Among 16 crystals that contain gallium, we search for one whose band gap equals 4.7 eV to within 0.2 eV. Each candidate is calculated in turn with r2SCAN in GPAW. The geometries were taken from an earlier relaxation with PBEsol. For every candidate, the mean atomic mass is known in advance and is given in the following table.

<table>
<tr><th>candidate</th><th>structure</th><th>mean atomic mass (u)</th></tr>
<tr><td>Al5Ga</td><td>C2/m</td><td>34</td></tr>
<tr><td>Al3Ga3As2P4</td><td>Cm</td><td>47</td></tr>
<tr><td>AlGa4InAs2P4</td><td>Cm</td><td>58</td></tr>
<tr><td>GaIn2AsP2</td><td>Cc</td><td>73</td></tr>
<tr><td>ScGaO3</td><td>R3c</td><td>33</td></tr>
<tr><td>AlGaIn2Se6</td><td>P-6m2</td><td>80</td></tr>
<tr><td>Ga2Fe4Co</td><td>R-3m</td><td>60</td></tr>
<tr><td>YAl2GaN4</td><td>P-42m</td><td>34</td></tr>
<tr><td>CaGaInTe4</td><td>I-4</td><td>105</td></tr>
<tr><td>GaF3</td><td>ReO3 type</td><td>32</td></tr>
<tr><td>Ga4As3P</td><td>P-43m</td><td>67</td></tr>
<tr><td>Ga2In3N5</td><td>C2/m</td><td>55</td></tr>
<tr><td>Ga2InSbAs2</td><td>P3m1</td><td>88</td></tr>
<tr><td>MgSc2Ga2CdO8</td><td>Pm</td><td>35</td></tr>
<tr><td>AlGa7As8</td><td>P3m1</td><td>70</td></tr>
<tr><td>TiGa</td><td>P4/mmm</td><td>59</td></tr>
</table>

Within crystals that contain gallium, earlier results link a higher mean atomic mass to a smaller band gap in most cases, which offers a guide for the search.

1. The first candidate is Ga4As3P, and its band gap comes out as 1.4 eV.
2. That falls short of the target, which points to a lower mean atomic mass. The next candidate is GaF3 (32 u), and it yields 5.2 eV.
3. Fitting a straight line to the last two results places the target at a mean atomic mass of about 37 u. Among those left, MgSc2Ga2CdO8 with 35 u comes closest, and the calculation returns 3.0 eV.
4. As the value is too low, the next candidate should have a lower mean atomic mass. For ScGaO3, with 33 u, the calculation gives 4.6 eV.

The search thus ends with this crystal, which matches the target of 4.7 eV within the tolerance. In total it took four runs.